Screening of films that contain aluminium for a specified electron affinity

Which of 8 films that contain aluminium has an electron affinity of 3.96 eV, within 0.07 eV? Candidates are calculated one by one, using PBE in Quantum ESPRESSO 7.5. For each candidate, the band gap from previous calculations is tabulated below.

<table>
<tr><th>candidate</th><th>crystal structure</th><th>film</th><th>band gap (eV)</th></tr>
<tr><td>Ga3AlN4(11-20)</td><td>P3m1</td><td>8.0 Å</td><td>1.794</td></tr>
<tr><td>Al2AsP(11-20)</td><td>R3m</td><td>9.9 Å</td><td>0.895</td></tr>
<tr><td>ScAlO3(001)</td><td>Pnma</td><td>5.0 Å</td><td>3.183</td></tr>
<tr><td>LiAlO2(001)</td><td>P4_12_12</td><td>7.9 Å</td><td>3.752</td></tr>
<tr><td>Al5AsP4(11-20)</td><td>R3m</td><td>7.9 Å</td><td>1.331</td></tr>
<tr><td>ScAl2GaN4(010)</td><td>Cm</td><td>8.1 Å</td><td>2.184</td></tr>
<tr><td>AlGaIn2N4(11-20)</td><td>P3m1</td><td>5.1 Å</td><td>0.595</td></tr>
<tr><td>Sc2AlN3(10-10)</td><td>P-3m1</td><td>5.4 Å</td><td>1.879</td></tr>
</table>

Among films that contain aluminium, a larger band gap has generally gone with a smaller electron affinity in earlier results, and the search is steered accordingly. The first candidate is AlGaIn2N4(11-20), with an electron affinity of 4.61 eV. The value exceeds the target. We therefore moved to Al5AsP4(11-20), whose band gap is larger at 1.331 eV, and obtained 4.33 eV. From the last two results, a linear estimate puts the target at a band gap of roughly 2.304 eV. Among those left, ScAl2GaN4(010) is nearest with 2.184 eV. It yielded 2.76 eV. The last two results, joined by a straight line, point to a band gap of about 1.532 eV. Ga3AlN4(11-20), with 1.794 eV, is the closest remaining candidate and gives 3.94 eV. That matches the target of 3.96 eV, so this is the crystal being looked for.